# Adjusting biaxial strain in the (0001) plane to obtain a given minimum direct gap for Bi2O3 (P31c)

The question is at which biaxial strain in the (0001) plane the minimum direct gap of Bi2O3 (P31c) reaches 2.32 eV, within 0.03 eV. I answer it with HSE06 calculations in VASP. The geometries had been relaxed with PBEsol before I ran these calculations. I can run the calculations only at the following settings: -3.6, -2.4, -1.2 and 0 %.

I start at 0 %. The result is 2.45 eV. I began at the extreme setting of the range. That result was above the target, which leaves only the settings on one side. With −1.2 % I get 2.43 eV. The last change was correct in direction but insufficient. The run at −2.4 % gives 2.41 eV. The direction was right, but the step too short. At −3.6 %, further on, the result is 2.26 eV. Between −3.6 % and −2.4 % there is no further setting to try, and the target of 2.32 eV falls between their results. Neither is within the tolerance. Closest: −3.6 %, giving 2.26 eV. Linear estimate for the target: about −3.1 %.

All runs described so far are summarized below in the order in which I carried them out.

```
strain (%)  minimum direct gap (eV)
0                              2.45
−1.2                           2.43
−2.4                           2.41
−3.6                           2.26
```